Locating a target defect formation energy among point defects in crystals that contain germanium

Among 8 point defects in crystals that contain germanium, one with a defect formation energy of 1.666 eV, within 0.100 eV, is sought. Candidates are calculated one at a time with PBE in Quantum ESPRESSO. The table below lists the maximum shift of a host atom of every candidate, taken from earlier calculations.

```
candidate  crystal structure                                               defect  max. shift of a host atom (Å)
W3Si4Ge2              I4/mmm                         Ge vacancy, cell of 35 atoms                            0.2
Ga4GeO8                 C2/m  O vacancy (next to 1 Ga and 2 Ge), cell of 25 atoms                            0.4
ScAuGe                P6_3mc                         Au vacancy, cell of 35 atoms                            0.2
Mg4SiGeO8               P3m1                     O interstitial, cell of 29 atoms                            0.9
Hf2SiGeO8                I-4           O vacancy (next to 1 Ge), cell of 23 atoms                            0.3
Si7Ge2Sn                 R3m          Ge vacancy (next to 4 Si), cell of 29 atoms                            0.6
BaAlGe                 P-6m2                     H interstitial, cell of 25 atoms                            0.2
SiGeO4               P-42_1m  O vacancy (next to 2 Ge and 1 Si), cell of 23 atoms                            0.6
```

The choice is guided by earlier results for point defects in crystals that contain germanium, in which the defect formation energy is mostly higher where the maximum shift of a host atom is larger.

The calculation for the Ge vacancy in Si7Ge2Sn, taken first, yields 3.083 eV.

Since the result lies above the target, the next candidate should have a smaller maximum shift of a host atom. The choice is the O vacancy in Ga4GeO8 (0.4 Å), giving 3.992 eV.

For the O vacancy in Ga4GeO8, the result departs from the target despite the rule of thumb. The maximum shift of a host atom is evidently not the only factor, and the search proceeds. Since the result is too high, the Ge vacancy in W3Si4Ge2 is taken next, with its smaller maximum shift of a host atom of 0.2 Å. It gives 1.603 eV.

The result meets the target of 1.666 eV within the tolerance, so this is the crystal sought.